Here the task is to find, among 14 crystals of space group Amm2, a crystal with an effective hole mass of 1.416 mₑ, within 0.080 mₑ. The effective hole mass is calculated in VASP 6.6.1 with r2SCAN, candidate by candidate. The table below lists the band gap of each candidate, taken from calculations made earlier.

| candidate | band gap (eV) |
|---|---|
| Mg3CdSeS3 | 2.5 |
| AlCd2AgTe4 | 0.6 |
| ZrSnPb2O6 | 3.0 |
| Sc3Al2BN6 | 1.2 |
| NaLiMg2F6 | 8.2 |
| CsNbO3 | 4.1 |
| Cs2AgAuO2 | 1.7 |
| Al5GaN6 | 3.4 |
| Li6SbAs | 0.9 |
| Ba3SnO4 | 2.0 |
| NaLaHf2O6 | 4.3 |
| HfPbO3 | 3.1 |
| ZrSiGe2O6 | 3.0 |
| Al8As5P3 | 1.7 |

For crystals of space group Amm2, previous results indicate that the effective hole mass is mostly larger where the band gap is larger. The search uses this to select candidates.

1. First, Li6SbAs is calculated. Its effective hole mass comes out as 0.482 mₑ.
2. To raise the value, a crystal with a larger band gap is needed. HfPbO3, with 3.1 eV, gives 0.590 mₑ.
3. The result is too low. The next candidate therefore has a larger band gap: NaLaHf2O6, at 4.3 eV, which gives 1.419 mₑ.

The value matches 1.416 mₑ within the tolerance, so this is the crystal sought.